The question is at which pressure the density of AlGa2B3N6 (Amm2) reaches 3.80 g/cm³, within 0.02 g/cm³. I answer it with PET-MAD-S 1.6+D3(BJ) calculations in UPET. The protocol allows runs at 0, 1.5, 3 and 6 GPa and at no other settings.

At 1.5 GPa, the first calculation yields 3.48 g/cm³.

The result so far is too low. Since pressure raises the density, I move to 6 GPa, which gives 3.81 g/cm³. This is within the tolerance, so I stop here.